For TaNbVN3 (Pm), the biaxial strain in the (100) plane is to be found at which the volume per atom equals 9.99 Å³ within 0.04 Å³. To this end, a series of calculations is performed in VASP 6.6.1 with r2SCAN. Runs were possible at -2.4, -1.2, 0, +1.2 and +2.4 % only, and the discussion below is confined to these settings.

As a starting point, the calculation at 0 % gives 10.14 Å³. At −1.2 %, the calculation gives 9.97 Å³. This setting was selected because the preceding value was too high and because stretching a crystal usually gives it more volume. This is sufficiently close to the target value of 9.99 Å³, and the search ends here.